### Search for the share of Si replaced by Ge that gives Si (diamond) the wanted volume per atom

At which share of Si replaced by Ge does the volume per atom of Si (diamond) reach 21.19 Å³, within 0.10 Å³? This was determined with PET-OMAD-S calculations in UPET. Only the settings 0, 25, 50, 87.5 and 100 % were accessible in the calculations.

Starting at 100 %, the calculation yields 22.80 Å³.

Here the opening run sat at a limit of the range and came out too high. The search therefore turns to the remaining side, where 87.5 % gives 22.37 Å³.

From a straight line through the two most recent results, the target should be met at roughly 53 %. At 50 %, the nearest available setting, the result is 21.20 Å³.

That is close enough to 21.19 Å³, and the search concludes after three runs.